**Screening sheets that contain rhenium for a given work function**

Among 8 sheets that contain rhenium, we look for one whose work function is 4.17 eV, to within 0.01 eV. Each candidate is calculated separately with PBE+D3(BJ), using VASP. Before starting, it helps to recall the mean nearest-neighbour distance of the candidates, known from earlier calculations:

| candidate | form | mean nearest-neighbour distance (Å) |
|---|---|---|
| ReMoSe2S2 | single layer | 2.4307 |
| ReWSe4 | 2 layers | 2.5180 |
| ReMoS4 | single layer | 2.3903 |
| ReMo2S6 | 2 layers | 2.3859 |
| ReWS4 | single layer | 2.3952 |
| ReSeS | single layer | 2.4453 |
| Ta2ReMoS8 | 2 layers | 2.4140 |
| ReMoSe4 | 2 layers | 2.5144 |

In earlier results for sheets that contain rhenium, crystals whose mean nearest-neighbour distance is larger mostly have a work function that is smaller. This gives us a reasonable order in which to try the candidates. For ReSeS, the first crystal we calculate, the work function is 4.26 eV. Since the value is too high, the next candidate should have a larger mean nearest-neighbour distance. We take ReMoSe4, with 2.5144 Å, which gives 4.17 eV. This crystal is the one we were looking for, so the search ends here.